We search 11 crystals of four elements for a band gap of 2.789 eV, within 0.100 eV, calculating one candidate after another with TASK as implemented in GPAW. The geometries were taken from an earlier relaxation carried out with PBE. The candidates and their known mean atomic mass are as follows.

| candidate | mean atomic mass (u) |
|---|---|
| ZnCdTeSe (R3m) | 96 |
| BiSb3Te4Se2 (Pm) | 124 |
| MgTi2GeO6 (R3) | 29 |
| MnZn2NiTe4 (Pmm2) | 94 |
| Sr2ZrTiO6 (I4/m) | 41 |
| Zr2HfTiS8 (I-42m) | 55 |
| CaSn2PbO6 (P4/mmm) | 58 |
| CaHgSnSe3 (P-6) | 99 |
| Li2ZrWO6 (R3) | 38 |
| ZrTiPb2O6 (R3m) | 65 |
| SrCaSn2O6 (Fm-3m) | 46 |

Earlier work on crystals of four elements suggests a helpful rule for them: where the mean atomic mass is higher, the band gap is mostly smaller. This guides the choice.

1. The search opens with CaHgSnSe3, and its band gap is 1.098 eV.
2. The last result is too low, which points to a crystal with a lower mean atomic mass. For CaSn2PbO6, with 58 u, we get 2.805 eV.

That makes it the crystal the search was after, and it ends after two runs.